Tuning the density of Al4Ni2W3 (C222) through the pressure

To find the pressure at which Al4Ni2W3 (C222) attains a density of 10.446 g/cm³, within 0.020 g/cm³, we performed a series of PBEsol calculations with GPAW. Since runs are possible only at 0, 2.5, 5 and 7.5 GPa, the answer is restricted to these values.

The first calculation, at 0 GPa, gives 10.185 g/cm³.

It is known that pressure raises the density. As the current result was too low, this pointed to 2.5 GPa as the next setting, and the run there gave 10.318 g/cm³.

From a linear estimate through the previous two runs, the target should lie at about 4.9 GPa. The closest setting that can be used is 5 GPa, and it gives 10.442 g/cm³.

This value lies within the tolerance, so the search was complete after three runs.